The mean nearest-neighbour distance of PbCl2 (Pnma) was to be brought to 2.851 Å, within 0.003 Å, by choice of the biaxial strain in the (001) plane. The runs used r2SCAN in VASP 6.6.1. Runs were possible only at the following settings: 0, +1.5, +3 and +4.5 %.

The run at 0 % came first and gave 2.857 Å.

With the first run already at the end of the available settings and its result too high, only one side was left to search. The run at +3 % followed and gave 2.833 Å.

The runs at 0 % and +3 % lay on either side of the target, so +1.5 % came next, with 2.843 Å.

Neither 0 % nor +1.5 %, adjacent among the available settings, gave a result within the tolerance, although 2.851 Å lay between their results. Interpolating linearly between the two suggested about +0.6 %. The better result came from 0 %, with 2.857 Å.